# Selection by mean nearest-neighbour distance within crystals that contain cerium

The task is to identify, among 12 crystals that contain cerium, one with a mean nearest-neighbour distance of 2.29 Å within 0.03 Å. Calculations with MACE-MPA-0 in MACE 0.3.16 are carried out for one candidate at a time. The table below gives the known mean atomic mass for every candidate.

| candidate | structure | mean atomic mass (u) |
|---|---|---|
| Li8CeO6 | R-3 | 19 |
| CeGdCuO4 | Cmcm | 61 |
| CeSn3 | Cu3Au type | 124 |
| CeNiSi2 | Cmcm | 64 |
| BaCeO3 | Pnma | 65 |
| CeYO3 | P3m1 | 55 |
| CeO2 | I4_1/amd | 57 |
| CeHfN2 | P4/mmm | 87 |
| CeFeCoGe2 | I-4m2 | 80 |
| CeIn3Hg2Rh | P-4m2 | 141 |
| CePrH6 | P4/mmm | 36 |
| Ce3TiO8 | P4/mmm | 50 |

For crystals that contain cerium, a higher mean atomic mass has mostly been accompanied by a larger mean nearest-neighbour distance in earlier results. This relation is used to direct the search. The search started from CeSn3, for which the calculated mean nearest-neighbour distance is 3.33 Å. The result lies above the target. Accordingly, Li8CeO6 was selected, whose mean atomic mass of 19 u is lower. Its calculation yielded 1.97 Å. Joining the last two results by a straight line gives a mean atomic mass of about 44 u for the target. Among those left, Ce3TiO8 (50 u) is nearest, and its result was 2.28 Å. As this agrees with the target of 2.29 Å, the crystal in question is the one sought, found after three runs.